### Determination of the share of In replaced by Y giving a set maximum zone-centre vibration frequency for In2O3 (R-3c)

We seek the share of In replaced by Y that brings the maximum zone-centre vibration frequency of In2O3 (R-3c) to 595.9 cm⁻¹, within 2.0 cm⁻¹, using HSE06 calculations in the unnamed plane-wave code. Given: calculations can be carried out at 0, 25, 50, 75 and 100 % and at no intermediate or further setting.

First result, at 0 %, is 621.1 cm⁻¹. Since the first run already sat at an end of the range and came out too high, every remaining candidate lies on one side of it. Next: 50 %. Result: 603.3 cm⁻¹. A straight line through the last two runs reaches the target at about 71 %. The nearest available setting is 75 %, which gives 596.2 cm⁻¹. 596.2 cm⁻¹ at 75 % is within the tolerance. Search finished after three runs.

The following table gives every run above, in chronological order.

| share replaced (%) | max. vibration at Γ (cm⁻¹) |
|---|---|
| 0 | 621.1 |
| 50 | 603.3 |
| 75 | 596.2 |